**The maximum gap near the Fermi level of germanium-doped crystals that contain tellurium and the search for a target value**

The aim is to find which of 8 germanium-doped crystals that contain tellurium has a maximum gap near the Fermi level of 0.534 eV, within 0.010 eV. The maximum gap near the Fermi level is calculated for one candidate at a time with HSE06 in the unnamed code.

The change in volume per atom of each candidate is known from earlier calculations and is listed in the table below.

| candidate | crystal structure | defect | change in volume (%) |
|---|---|---|---|
| Cu2HgSiTe4 | I-42m | Ge-doped, cell of 40 atoms | 0.5 |
| Ga2TeSe2 | I4_1md | Ge-doped, cell of 40 atoms | 0.4 |
| In3CuP2Te2 | P-4m2 | Ge-doped, cell of 32 atoms | 0.7 |
| In3AgP2Te2 | P-4m2 | Ge-doped, cell of 32 atoms | 0.5 |
| Sn2Pb4Te5Se | P3m1 | Ge-doped, cell of 36 atoms | -0.4 |
| GaAgTe2 | I-42d | Ge-doped, cell of 32 atoms | 0.9 |
| GaCd2AgTe4 | I-42m | Ge-doped, cell of 32 atoms | 0.8 |
| MgTe | wurtzite | Ge-doped, cell of 36 atoms | -0.3 |

Among germanium-doped crystals that contain tellurium, a larger change in volume per atom has mostly come with a smaller maximum gap near the Fermi level in earlier results. The search used this to decide which candidate to try.

The first candidate is Ge-doped GaCd2AgTe4, and its maximum gap near the Fermi level comes out as 0.646 eV. Too high, so a crystal with a larger change in volume per atom is tried: Ge-doped GaAgTe2, at 0.9 %, which gives 0.533 eV. This crystal meets the target within the tolerance, which ended the search after two runs.